Which of 15 crystals of space group I-4 has a band gap of 1.294 eV, within 0.100 eV? We calculated the band gap one candidate at a time with PBE in the unnamed code. Earlier calculations give the volume per atom of each candidate, listed below.

```
candidate	volume per atom (Å³)
K2ZnSiSe4	29.161
Si5GeN8	10.059
AlIn2BN4	11.408
SiGeSn4C4	16.962
Ga2HgTe4	33.676
Zr2SiGeO8	10.419
ZnAlInSe4	26.450
LiIn2CuS4	22.514
TiZnCu2S4	19.273
ZnGa2Se4	25.046
Hg2GeSe4	28.235
LiIn2CuTe4	32.521
ZrTiSi2O8	9.599
LiIn2CuSe4	26.138
Zn2SiGeAs4	22.814
```

The choice is guided by earlier results for crystals of space group I-4, in which a larger volume per atom mostly came with a smaller band gap.

The first candidate is LiIn2CuS4, whose band gap comes out as 0.733 eV. This is too low, so we turned to a crystal with a smaller volume per atom: TiZnCu2S4, whose volume per atom is 19.273 Å³, gives 0.682 eV. The outcome for TiZnCu2S4 runs against the rule of thumb, showing that the volume per atom does not account for everything. The search continued. Since the result is too low, we chose SiGeSn4C4, whose volume per atom is smaller at 16.962 Å³, and obtained 0.773 eV. Too low, so a smaller volume per atom was needed next. AlIn2BN4, with a volume per atom of 11.408 Å³, yields 1.321 eV. At 1.321 eV, AlIn2BN4 meets the target, which completes the search.